The aim is to find the thickness of a film with (001) faces at which the electron affinity of LiAlO2 (P4_12_12) reaches 2.56 eV within 0.01 eV. Each run uses PBEsol in VASP. Only the settings 4.7, 7.8, 11 and 14.1 Å are available for calculation.

Starting at 14.1 Å, the result is 2.47 eV.

At the starting setting, which lies at one end of the range, the value came out too low. All remaining candidates lie on one side of this setting. Of these, 11 Å was run next. Its result is 2.50 eV.

The target has not yet been reached in this direction. The next run is at 4.7 Å and gives 2.60 eV.

The runs at 4.7 Å and 11 Å lie on either side of the target. The next run, at 7.8 Å, gives 2.56 eV.

The deviation from 2.56 eV is within the tolerance. In total, the search took four runs.